For SiGe9 (Imm2), the biaxial strain in the (100) plane was sought at which the volume per atom equals 22.98 Å³ to within 0.02 Å³, using SevenNet with SevenNet-l3i5. No settings other than -1.5, -1, -0.5 and 0 % are accessible in the calculations.

Starting at 0 % gave 23.38 Å³.

Because stretching a crystal usually gives it more volume, a result that is too high indicates on which side the next setting lies. -1 % was therefore run, giving 23.11 Å³.

From a straight line through the last two points, the target is expected at approximately -1.48 %, so the nearest available setting, -1.5 %, was used next, giving 22.98 Å³.

This is within the tolerance of the target, and the search was ended after three runs.